This part searches for a value of the strain along [001] under uniaxial stress that brings the band gap of Ba2ZrTiO6 (Fm-3m) to 2.33 eV. Results within 0.01 eV count as a match. The method is PBEsol, and the program is Quantum ESPRESSO. Runs are possible only at the following settings: -3.6, -2.4, -1.2 and 0 %.

I started at 0 %. This gives 2.36 eV. A value above the target at the end of the range leaves only one direction open. The run with -1.2 % comes next and gives 2.34 eV. This value is close enough to 2.33 eV. No further runs are needed.